Using PBEsol in Quantum ESPRESSO, we searched for the pressure at which the lattice parameter a of Ti3Nb3C4 (P-3m1) equalled 3.0503 Å within 0.0020 Å. Only 0, 2.5, 5 and 10 GPa were open to calculation, so the answer had to be chosen from among these values.

The search started with a run at 10 GPa, which gave 3.0296 Å. The result so far was too low. Since pressure usually shortens the lattice parameters, the next run used 2.5 GPa, which gave 3.0633 Å.

According to a straight line through the two latest points, the target lay near 5.4 GPa. A run at 5 GPa, as close to this as possible, gave 3.0516 Å. This fell within the tolerance, so the search was complete after three runs.